Target: density of Fe2Si (P-3m1) at 7.347 g/cm³ ± 0.008 g/cm³. Variable: biaxial strain in the (0001) plane. Method TM, program VASP. Runs are available only at -0.5, 0, +0.5 and +1 %.

Run 1, at 0 %: 7.404 g/cm³. The result is too high, and stretching a crystal usually lowers its density. That points to +0.5 %, which was run next and gives 7.351 g/cm³. The result is close enough to 7.347 g/cm³. Search ends.